Using UPET with PET-MAD-S 1.6, the bulk modulus is calculated for one candidate at a time, to find which of 12 crystals that contain tellurium has a value of 56.50 GPa, within 0.80 GPa. Earlier calculations give the volume per atom for every candidate, as shown in the following table.

| candidate | structure | volume per atom (Å³) |
|---|---|---|
| CdHg4Te4S | Cm | 33.37 |
| ZrRuTe | half-Heusler | 20.81 |
| Ge4Te3Se | C2/m | 25.57 |
| Mg3Zn5Te8 | Pm | 30.37 |
| Zn4TeSe3 | Pmm2 | 24.10 |
| Cd4HgTe5 | P3m1 | 35.30 |
| HgPbTe2 | P4/mmm | 31.99 |
| ZnSn3Te4 | Pm-3m | 30.27 |
| Sc2Sb2Te5Se | Pm | 31.02 |
| Al2CuAgTe4 | P1 | 29.23 |
| Cd4HgTe5 | I-4 | 35.26 |
| ZnCdHgTe3 | Imm2 | 32.93 |

For crystals that contain tellurium, previous calculations suggest that a larger volume per atom usually goes together with a smaller value of the bulk modulus. The search made use of this trend.

Sc2Sb2Te5Se is calculated first, with a result of 27.74 GPa. Since the result is below the target, a crystal with a smaller volume per atom is chosen next. This is Ge4Te3Se, whose volume per atom is 25.57 Å³, and it gives 51.88 GPa. The last two results give a straight line. The target lies at a volume per atom of about 24.53 Å³. Of the candidates left, Zn4TeSe3 is closest (24.10 Å³). It gives 56.12 GPa. With this value inside the tolerance, this crystal is the one that was looked for.